What we set out to find was the biaxial strain in the (0001) plane that brought the strain normal to the plane of Mo4Se3S5 (P3m1) to 0.9 % within 0.1 %, using rev-vdW-DF2 calculations in VASP. Only the settings -2, -1, +1 and +2 % are admissible for the calculations.

We opened with a run at -1 %. It returned 0.4 %.

Since a crystal that is stretched in a plane usually gets thinner across it, and our value was too low, we went to -2 % next. It came out at 0.9 %.

That fell inside the tolerance, and we were done after two runs.